### Finding the biaxial strain in the (001) plane that gives LiC (Immm) the wanted volume per atom

This search concerns LiC (Immm). We want the biaxial strain in the (001) plane at which its volume per atom is 10.717 Å³, within 0.020 Å³. All runs use PET-OMAD-S+D3(BJ) in UPET 0.3.1. Only the settings -0.8, 0, +0.8 and +1.6 % can be used for the runs.

The search starts at 0 %, with a result of 10.863 Å³. With -0.8 % we get 10.715 Å³. We chose this setting because the last value was too high and stretching a crystal usually gives it more volume. The result is within the tolerance. The search is done.